### Search over thickness of a film with (10-10) faces for a target minimum direct gap in CdTe (wurtzite)

Calculations with PBEsol in PySCF determine at which thickness of a film with (10-10) faces the minimum direct gap of CdTe (wurtzite) comes to 1.25 eV within 0.04 eV. All calculations use structures that we first relax with LDA. The available settings are limited to 3.9, 7.9, 11.8 and 15.7 Å.

Our starting point is 11.8 Å, with a result of 1.37 eV. This is too high, and a single run does not show which way to go, so we add a run at 15.7 Å. It gives 1.25 eV. This lies within the tolerance of the target, and the search ends here.